### Finding the biaxial strain in the (001) plane that gives BaTe (rock salt) a chosen longitudinal speed of sound

The aim is to set the biaxial strain in the (001) plane so that BaTe (rock salt) reaches a longitudinal speed of sound of 3.34 km/s, to within 0.01 km/s. Calculations with PBEsol in Quantum ESPRESSO 7.5 are used for this. Only a fixed set of settings is allowed: -2, -1, 0, +1 and +2 %.

At 0 %, the starting point, the value is 3.28 km/s.

That is too low. One run cannot show which way to go, so we try a second setting, at -1 %. It gives 3.34 km/s. That lies within the tolerance. The search is complete after two runs.